It is to be found which of 11 crystals that contain tin reaches an elastic constant C33 of 287.00 GPa to within 10.00 GPa. For this, LDA calculations in CP2K are run on one candidate at a time. Values of volume per atom from earlier calculations are given below for each candidate.

| candidate | structure | volume per atom (Å³) |
|---|---|---|
| Ag2HgSnSe4 | I-42m | 26.6 |
| SnPb2SeS2 | I4/mmm | 24.8 |
| Ge2SnSe3 | P3m1 | 22.8 |
| Sn3N4 | P6_3/m | 15.9 |
| Si2SnC3 | I-4m2 | 11.6 |
| SnPb3Te3Se | P4/mmm | 30.4 |
| Ge2Sn2TeSe3 | P4/mmm | 24.6 |
| SnC | P6_3mc | 15.2 |
| CsSnAs | P6_3mc | 33.5 |
| GeSnTeSe | P4/mmm | 25.7 |
| ZnSnO2 | I4mm | 15.4 |

For crystals that contain tin, it is known from earlier results that a larger volume per atom mostly goes with a lower elastic constant C33. Candidates are chosen with this in mind.

A first calculation was made for Ge2SnSe3, giving 58.26 GPa. Since the result was too low, Si2SnC3 was chosen next for its smaller volume per atom of 11.6 Å³. A value of 332.05 GPa was obtained. From a straight line through the last two points, the target is expected at a volume per atom of about 13.4 Å³. The run was made for SnC, whose volume per atom of 15.2 Å³ is closest, giving 338.48 GPa. Contrary to the rule of thumb, SnC gave a value further from the target, which shows that the volume per atom does not decide the matter alone. The search was then continued. Since the result was too high, Sn3N4 was chosen next for its larger volume per atom of 15.9 Å³. A value of 293.91 GPa was obtained. Since this crystal meets the target, it is taken as the result of the search, which required four runs.